Crystals of three elements: a search by effective hole mass

We search 9 crystals of three elements for one with an effective hole mass of 0.26 mₑ, allowing 0.03 mₑ either way. Each candidate is calculated on its own, with LDA in GPAW. Before these calculations, the crystal structures had been relaxed with a different method, r2SCAN+D3(BJ). From earlier calculations we already know the band gap of each candidate. Here they are:

\begin{tabular}{lrr}
\hline
candidate & structure & band gap (eV) \\
\hline
Mo2Se3S & P3m1 & 0.73 \\
PtSnS4 & C2/m & 0.66 \\
Hf3Se5S & R3 & 0.45 \\
Hg4SeS3 & Pm & 1.01 \\
SbSBr & Pnma & 1.56 \\
Ga4Se3S & Cm & 0.92 \\
GaInSe2 & P-3m1 & 0.30 \\
CaPbF4 & P4/nmm & 3.91 \\
Sn5Se7S3 & P3m1 & 0.53 \\
\hline
\end{tabular}

We can use a trend seen in earlier results for crystals of three elements. Those with a larger band gap mostly have a larger effective hole mass, which tells us where to look.

For SbSBr, the first one we try, the effective hole mass is 0.77 mₑ. To bring the value down, we go to a crystal with a smaller band gap: Mo2Se3S, at 0.73 eV. This gives 0.93 mₑ. The result for Mo2Se3S moved away from the target, against the rule of thumb. So the band gap does not decide everything here, and we carry on with the search. Since the result is too high, the next candidate should have a smaller band gap. We take GaInSe2 (0.30 eV) and get 0.11 mₑ. If we draw a straight line through the last two results, the target falls at a band gap of about 0.38 eV. The closest remaining candidate is Hf3Se5S (0.45 eV), which gives 0.25 mₑ. This crystal meets the target of 0.26 mₑ, so no more candidates need to be checked. In total the search took four runs.